Screening crystals that contain tin for a target band gap

Among 10 crystals that contain tin, which one has a band gap of 2.39 eV, to within 0.10 eV? Candidates are calculated one after the other with optB88-vdW in VASP. The atomic positions and cell parameters were fixed at the result of a preceding relaxation with PBE.

The known values of mean atomic mass for the candidates are given below.

```
candidate,mean atomic mass (u)
Si6Ge9Sn (P3m1),58.81
SiGe2Sn (P3m1),73.01
Si2SnO6 (C2),30.10
Ba2TiSnO6 (P4/mmm),53.72
SiSn (R3m),73.40
SiSn (P2/c),73.40
Li2WSnO6 (R3),41.24
Si3Ge3Sn2 (Cm),67.45
SiGeSnO6 (P2),35.05
Si4SnC5 (P3m1),29.11
```

Among crystals that contain tin, a higher mean atomic mass has mostly been found together with a smaller band gap in earlier results, and the search is directed accordingly.

1. The first candidate is SiSn (P2/c), whose band gap comes out as 0.00 eV.
2. The value lies below the target. The search therefore moves to Li2WSnO6, whose mean atomic mass of 41.24 u is lower, and obtains 2.58 eV.
3. Being above the target, this result points to a crystal with a higher mean atomic mass. Si6Ge9Sn, whose mean atomic mass is 58.81 u, gives 0.00 eV.
4. Being below the target, this result points to a crystal with a lower mean atomic mass. Ba2TiSnO6, whose mean atomic mass is 53.72 u, gives 1.74 eV.

After four runs, the workflow stops with no result in the required range. The selection rule, applied to the values computed so far, indicates a mean atomic mass between 41.24 u and 53.72 u for the wanted crystal. None of the candidates not yet computed lies in this range. The value closest to it is 2.58 eV, obtained for Li2WSnO6.